# Search over share of C replaced by Ge for a target entropy at 298 K of SiC (zinc blende)

The entropy at 298 K of SiC (zinc blende) should reach 13.94 J/(K·mol of atoms) within 0.90 J/(K·mol of atoms). The share of C replaced by Ge is varied to find the point. Method: PET-OMAD-S, program: UPET 0.3.1. The choice is limited to 0, 25, 75 and 100 %. Runs at other settings are not possible.

The first run is at 0 %. It gives 8.66 J/(K·mol of atoms). Run one was at an extreme setting. The value was below the target. Only one direction is left to search. 75 % was tried next. Result: 23.18 J/(K·mol of atoms). The last two points on a straight line give about 27 % for the target. The run goes to 25 %, the nearest option, and gives 13.75 J/(K·mol of atoms). Done. 25 %, with 13.75 J/(K·mol of atoms). Total: three runs.